This section describes a search for the pressure that brings the density of TiPt (CsCl type) to 13.305 g/cm³, within 0.040 g/cm³. All runs use PBEsol in Quantum ESPRESSO 7.5. Calculations are available only at the following settings: 0, 3, 6 and 9 GPa.

An initial calculation at 6 GPa yields 13.409 g/cm³. At this stage the result is too high. It is known that pressure raises the density. The search therefore moves to 3 GPa, where the calculated value is 13.231 g/cm³. Since 3 GPa and 6 GPa are neighbours and their results fall on either side of 13.305 g/cm³ without meeting the tolerance, no further setting remains to be tried. Of the two, 3 GPa comes closest, with 13.231 g/cm³. Interpolating linearly gives an estimate of about 4.2 GPa.